For BaSrHf2O6 (Fm-3m), the biaxial strain in the (001) plane is varied until the mean nearest-neighbour distance lies within 0.01 Å of 2.21 Å. The mean nearest-neighbour distance at each setting is calculated with PBE in GPAW 26.7.0. Runs are available only at -3.6, -2.4, -1.2 and 0 %.

The first run, at 0 %, gives 2.27 Å. Because stretching a crystal usually moves its atoms apart, a value that is too high calls for a move toward −2.4 %. That run gives 2.23 Å. A straight line through the last two runs reaches the target at about −3.6 %. The nearest available setting, −3.6 %, gives 2.21 Å. The value falls inside the tolerance, and the search ends here.

The runs described above are summarized below in chronological order.

```
strain (%)  mean nearest-neighbour distance (Å)
0                                          2.27
−2.4                                       2.23
−3.6                                       2.21
```